Search over share of Zr replaced by Hf for a target density in Zr3TiO8 (I-42m)

At which share of Zr replaced by Hf does the density of Zr3TiO8 (I-42m) come to 7.9 g/cm³, within 0.2 g/cm³? Calculations with PBEsol in Quantum ESPRESSO give the answer. Calculations are available only at the following settings: 0, 33.3, 66.7 and 100 %.

At 100 %, the first run gives 9.2 g/cm³. With the first run at the edge of the range and its value too high, there is just one direction left. We continue with 33.3 % and obtain 6.8 g/cm³. A straight line through the two latest points meets the target at roughly 64 %, so the next run is at the nearest available setting, 66.7 %. It yields 8.0 g/cm³. This is within the tolerance, so the search stops here.

All runs mentioned above appear in the table below, listed in the order in which they were made.

| share replaced (%) | density (g/cm³) |
|---|---|
| 100 | 9.2 |
| 33.3 | 6.8 |
| 66.7 | 8.0 |